# Finding the share of Ta replaced by Nb that gives TaGe2 (P6_222) a target lattice parameter c

For TaGe2 (P6_222), we search for the share of Ta replaced by Nb that gives a lattice parameter c of 6.7709 Å within 0.0010 Å, using r2SCAN in VASP. A run is possible at 0, 33.3, 66.7 and 100 %, and at no setting in between or beyond.

At 66.7 %, the first calculation yields 6.7622 Å. The value lies below the target. A single run cannot tell the direction, so we try 0 % next and obtain 6.7422 Å.

A straight line through the last two runs reaches the target at about 96 %. The nearest available setting is 100 %, which gives 6.7716 Å. The result is close enough to the target, and no further run is needed.

Here, in chronological order, are all the runs covered above.

| share replaced (%) | c (Å) |
|---|---|
| 66.7 | 6.7622 |
| 0 | 6.7422 |
| 100 | 6.7716 |